# Finding the biaxial strain in the (0001) plane at which Al2SbAs (R3m) reaches a target volume per atom

The volume per atom of Al2SbAs (R3m) depends on the biaxial strain in the (0001) plane. Using PBE in GPAW, we search for the setting that brings it to 27.101 Å³, within 0.060 Å³. Runs are available at -1.5, -0.75, 0, +0.75 and +1.5 % and at no other settings.

At 0 %, the calculation yields 26.750 Å³.

It is known that stretching a crystal usually gives it more volume. With the present value too low, the search therefore continues with +1.5 %, and the result is 27.373 Å³.

According to a straight line through the last two points, the target lies at roughly +0.85 %. At +0.75 %, the nearest available setting, the value is 27.068 Å³.

This result lies within the tolerance of the target, and the search ends here.